### A search of crystals of space group R-3m that contain carbon for a specified minimum optical phonon frequency

This section identifies a crystal among 12 crystals of space group R-3m that contain carbon whose minimum optical phonon frequency equals 152.73 cm⁻¹ within 3.00 cm⁻¹. Each candidate is calculated in turn with r2SCAN in the unnamed code.

The table below lists the mean atomic mass, which we know in advance for all candidates.

| candidate | mean atomic mass (u) |
|---|---|
| Nb2CN | 53 |
| Ti2AsC | 46 |
| Y2C | 63 |
| TaSiC2 | 58 |
| ZrVC2 | 42 |
| ZrTaC2 | 74 |
| ZrHfC2 | 73 |
| Al4C3 | 21 |
| ScNbC2 | 40 |
| TiCrC2 | 31 |
| In4C3 | 71 |
| TaAlC2 | 58 |

The choice of candidates follows a trend seen in earlier results for crystals of space group R-3m that contain carbon. In these, a higher mean atomic mass usually comes with a lower minimum optical phonon frequency.

Nb2CN comes first, with a calculated minimum optical phonon frequency of 164.83 cm⁻¹. The result lies above the target, which points to TaSiC2 with its higher mean atomic mass of 58 u. It yields 152.10 cm⁻¹. With this result inside the tolerance, the search identifies this crystal and concludes after two runs.